My target is an in-plane stress of −5.59 GPa for NiPt3Si4 (Pm), with a tolerance of 0.50 GPa. I vary the biaxial strain in the (010) plane and calculate each setting with PBE in VASP 6.6.1. Runs are possible only at -2, -1, +1 and +2 %, so the answer has to come from these settings.

My first calculation was at +2 %. The result is 4.02 GPa. The value so far was too high. Since more stretching needs more tensile stress, I moved to −1 %, on the side this points to, and obtained −2.53 GPa. Fitting a line to the last two runs puts the target at about −2.4 %, so I went to −2 % as the nearest setting. It gives −5.36 GPa. This result lies within the tolerance, and I ended the search at this point.